Target: a volume per atom of 13.00 Å³ for RuSi (P2_13), within 0.02 Å³. The setting varied is pressure, and each run is carried out with PBE in VASP 6.6.1. No intermediate settings are available, as runs are limited to 0, 1.5, 3, 4.5 and 6 GPa.

The search begins with a run at 0 GPa. The result is 13.27 Å³. At this point the result is too high. It is known that pressure lowers the volume per atom, so the search moves to 3 GPa, obtaining 13.09 Å³. The last two runs, joined by a straight line, point to about 4.5 GPa. Running at the nearest available setting, 4.5 GPa, gives 13.00 Å³. This lies within the tolerance, so the search ends.